Which of 10 crystals of three elements has a minimum direct gap of 2.166 eV, within 0.100 eV? We calculate the minimum direct gap for one candidate at a time, with SCAN in VASP. The structures themselves were not relaxed here. That was done before, with r2SCAN. Here are the candidates with their mean atomic mass, which is already known.

```
candidate,structure,mean atomic mass (u)
YAlN2,P4/nmm,36
Zn2CdSe3,Imm2,80
MgZrO3,R3c,33
Mg2SnF6,P-62m,31
ScAsO4,I4_1/amd,31
CdZnS2,P-4m2,60
Mg2In2O5,P6_3/mmc,40
NaAuO2,C2/m,63
Cd3Se2S,Cm,88
ZnAg2O4,I4_1/a,49
```

The choice follows a trend seen in earlier results for crystals of three elements. In these crystals, the minimum direct gap mostly falls as the mean atomic mass rises. A higher mean atomic mass usually means a smaller minimum direct gap.

1. The first candidate is ZnAg2O4. Its minimum direct gap comes out at 1.122 eV.
2. The result is below the target. We turn to a crystal with a lower mean atomic mass: MgZrO3, at 33 u. Its result is 5.293 eV.
3. A linear estimate points to a mean atomic mass near 45 u. The nearest remaining candidate is Mg2In2O5, with 40 u. Its result is 2.159 eV.

So the search has found its crystal. It took three runs.